### Which biaxial strain in the (001) plane brings InP (zinc blende) to the wanted mean nearest-neighbour distance

At which biaxial strain in the (001) plane does InP (zinc blende) reach a mean nearest-neighbour distance of 2.594 Å, within 0.001 Å? I worked this out with GFN1-xTB calculations in tblite. Only -0.5, 0, +0.5 and +1 % are available as settings for these runs.

At 0 %, the first result was 2.587 Å. With the current value too low, and given that stretching a crystal usually moves its atoms apart, the sensible next step was +0.5 %. It produced 2.590 Å. Going by a straight line through the last two points, about +1.17 % should hit the target. The nearest setting, +1 %, gave 2.594 Å. This lands close enough to the target of 2.594 Å, and the search ended after three runs.